## Exercise: screening crystals that contain iron for a target mean nearest-neighbour distance

Our target is a mean nearest-neighbour distance of 2.545 Å, with a tolerance of 0.020 Å. The candidates are 14 crystals that contain iron. We compute their mean nearest-neighbour distances one by one with PBE in Quantum ESPRESSO. The following table lists the mean atomic mass of each candidate, which is known beforehand.

| candidate | structure | mean atomic mass (u) |
|---|---|---|
| Fe2Co | Fmmm | 56.87 |
| La2TiFeO6 | P4/mmm | 47.75 |
| FePtAs | P-62m | 108.62 |
| AlFeNiPt | F-43m | 84.15 |
| Fe3Ni2 | Immm | 56.98 |
| AlFeBi2O6 | R3 | 59.68 |
| SrCaFe2O6 | P4/mmm | 33.54 |
| FeCoB | Fmmm | 41.86 |
| CrFeCo2P2 | P-62m | 47.94 |
| AlFe2Co3 | P-3m1 | 52.58 |
| LiFeH4 | Cmmm | 11.14 |
| FeMoB2 | I4_1md | 43.35 |
| Fe2NiPt | Pmmm | 91.37 |
| Fe2CoPd | P-6m2 | 69.26 |

For crystals that contain iron, earlier results link the mean atomic mass to the mean nearest-neighbour distance. A higher mean atomic mass mostly comes with a larger mean nearest-neighbour distance. The search follows this trend.

The first candidate is Fe2Co. Its mean nearest-neighbour distance comes out as 2.453 Å. The result falls short of the target. The next candidate should have a higher mean atomic mass. We take Fe2CoPd, whose mean atomic mass is 69.26 u, and obtain 2.534 Å. That is close enough to 2.545 Å. This crystal is our answer.